# Finding the strain along [0001] under uniaxial stress that gives CrCuTeSe (P3m1) the wanted Fermi velocity

The question here is at which strain along [0001] under uniaxial stress the Fermi velocity of CrCuTeSe (P3m1) reaches 3.236 ×10⁵ m/s, within 0.020 ×10⁵ m/s. I answer it with calculations using LDA in SIESTA. The crystal structures had been relaxed with PBEsol before these calculations. Runs are possible only at the following settings: -1.6, -0.8, 0, +0.8 and +1.6 %.

At 0 % the result is 3.402 ×10⁵ m/s.

The result lies above the target, and the direction is not yet known. A run at +1.6 % gives 3.246 ×10⁵ m/s. The result is within the tolerance, so no further runs are needed. The search took two runs in total.